At which biaxial strain in the (010) plane does PtMo (Pmma) have a Fermi velocity of 3.766 ×10⁵ m/s? A deviation of up to 0.008 ×10⁵ m/s is accepted. The search uses PBE calculations run in SIESTA 5.4.2. No runs can be made at settings other than 0, +0.75, +1.5 and +2.25 %.

The first setting is 0 %. It yields 3.652 ×10⁵ m/s. The first run used a setting at one end of the range. Its result was too low. Only settings on one side now remain. The next run uses +1.5 %. It gives 3.762 ×10⁵ m/s. The tolerance is met. The search concludes with two runs in total.